# Picking out one of the films that contain zirconium with a given density of states near the Fermi level

Which of these 11 films that contain zirconium has a density of states near the Fermi level of 0.597 states/eV per atom, give or take 0.020 states/eV per atom? We go through them one by one, computing the density of states near the Fermi level with PBEsol in the unnamed plane-wave code. To start with, this is the mean nearest-neighbour distance of each candidate from earlier calculations:

```
candidate,crystal structure,film,mean nearest-neighbour distance (Å)
ZrTaC2(010),C2/m,8.0 Å,2.173
Zr2TaSiC4(11-20),P3m1,8.5 Å,1.999
Zr3O2(10-11),R-3c,6.9 Å,2.151
ZrHfTiN3(010),Imm2,4.4 Å,2.140
ZrTiNbN3(11-20),P3m1,9.3 Å,2.078
Zr3C2N(10-10),P-31m,4.9 Å,2.130
ZrSi(001),Pnma,7.9 Å,2.550
ZrPtSi2(100),Pmn2_1,4.1 Å,2.499
ZrAg(001),P4/nmm,19.6 Å,2.868
Zr3Co2PtB3C3(100),–,"10 Å, Pt at the surface",1.821
Zr2S(11-20),CdI2 type,10.6 Å,2.494
```

Among earlier results for films that contain zirconium, those with a larger mean nearest-neighbour distance mostly have a higher density of states near the Fermi level, so that is what guides the choice here.

Our first pick is ZrSi(001). It comes out at 0.859 states/eV per atom.

The value lies above the target. A crystal with a smaller mean nearest-neighbour distance should help, so ZrTaC2(010) (2.173 Å) is next, giving 0.359 states/eV per atom.

We're below the target, so we pick ZrPtSi2(100), whose mean nearest-neighbour distance of 2.499 Å is larger. That gives 0.457 states/eV per atom.

So here is where the search ends up. Going by the results so far and the rule we used to steer it, the crystal we want should have its mean nearest-neighbour distance somewhere between 2.499 Å and 2.550 Å, but none of the untried candidates falls in that window. After three runs, the closest we got was the value of ZrPtSi2(100), at 0.457 states/eV per atom.